Our aim was to find a candidate among 10 crystals that contain scandium with a density of states near the Fermi level within 0.030 states/eV per atom of 0.686 states/eV per atom. The calculations were done one crystal at a time in CP2K with LDA. For the crystal structures we relied on a previous relaxation done with PBE. We already have the mean atomic mass for all candidates. It is given in the following table.

```
candidate,mean atomic mass (u)
ScCu3 (I4/mmm),59
Sc2Ni2Sn (P4/mbm),65
La2ScTiO6 (P4/mmm),47
Sc3V3Tl2C2 (P-4m2),72
Sc2CuSiN4 (P-6m2),30
Sc2Pb (P6_3/mmc),99
Sc5PN4 (I4/m),31
Sc2MnSiN4 (P-6m2),29
Sc4AlGeC2 (P-6m2),38
ScNi5 (P6/mmm),56
```

Previous results for crystals that contain scandium suggest that the mean atomic mass and the density of states near the Fermi level tend to rise together: a higher mean atomic mass mostly means a higher density of states near the Fermi level. We let this guide our choice.

For Sc2CuSiN4, our first candidate, we get a density of states near the Fermi level of 0.491 states/eV per atom. That falls short of the target. Moving to a higher mean atomic mass, we tried Sc4AlGeC2 at 38 u, which gives 0.468 states/eV per atom. With Sc4AlGeC2 the value moved the wrong way, even though the rule of thumb said otherwise. The mean atomic mass alone does not settle it, so we went on. Since the value is too low, a candidate with a higher mean atomic mass is chosen. La2ScTiO6 (47 u) gives 0.332 states/eV per atom. This goes against the rule of thumb: La2ScTiO6 takes us further from the target. Clearly the mean atomic mass does not decide everything, so we continued. Since the value is too low, I move to Sc2Ni2Sn, whose mean atomic mass is higher at 65 u. The result is 0.685 states/eV per atom. This matches 0.686 states/eV per atom within the tolerance, so the search is over.